Runs with PBE in VASP are used to find the biaxial strain in the (0001) plane at which IrSn (NiAs type) has a volume per atom of 20.05 Å³, to within 0.04 Å³. Calculations are available only at the following settings: -1.6, -0.8, 0, +0.8 and +1.6 %.

The first setting tried is 0 %, and the value there is 19.85 Å³.

As the result to date is too low, and because stretching a crystal usually gives it more volume, the search moves to +0.8 %. This gives 20.04 Å³.

As this falls within the tolerance, the search is complete.